We calculate the band gap of 12 crystals that contain lead one by one with r2SCAN in VASP until one reaches 0.80 eV within 0.10 eV.

For each candidate, the mean nearest-neighbour distance is already known from earlier calculations:

\begin{tabular}{lrr}
\hline
candidate & structure & mean nearest-neighbour distance (Å) \\
\hline
SnPbO3 & R-3 & 2.1116 \\
HfSnPb2O6 & I4mm & 2.1441 \\
Na2SnPbO4 & P-6m2 & 2.1702 \\
SnPbTe2 & P4/mmm & 3.2223 \\
SrZr2PbO6 & Fm-3m & 2.2479 \\
CdPb3Te3Se & Pmmm & 3.0997 \\
WPbO5 & Pm & 1.9204 \\
ZnSnPbSe4 & I-4 & 2.5664 \\
SiSnPb2P4 & I-4 & 2.4531 \\
ZnPb2TeSe2 & I4/mmm & 2.8176 \\
Si2GePbO8 & C2 & 1.6723 \\
ZrTiFe2Pb2Bi2O12 & C2 & 1.9962 \\
\hline
\end{tabular}

The choice follows a trend from earlier results for crystals that contain lead: where the mean nearest-neighbour distance is larger, the band gap is mostly smaller. For the first candidate, SrZr2PbO6, the calculation yields 3.45 eV. This is too high, so we turn to a crystal with a larger mean nearest-neighbour distance: SnPbTe2, with 3.2223 Å, which gives 0.22 eV. A straight line through the last two results puts the target at a mean nearest-neighbour distance of about 3.0473 Å. Of the remaining candidates, CdPb3Te3Se comes closest, with 3.0997 Å, and gives 0.00 eV. Contrary to the rule of thumb, CdPb3Te3Se takes the result further from the target, which shows that the mean nearest-neighbour distance is not all that counts. We continue with ZnSnPbSe4, whose mean nearest-neighbour distance is smaller at 2.5664 Å, because the last result is too low. This yields 0.86 eV. This crystal meets the target of 0.80 eV, and the search stops.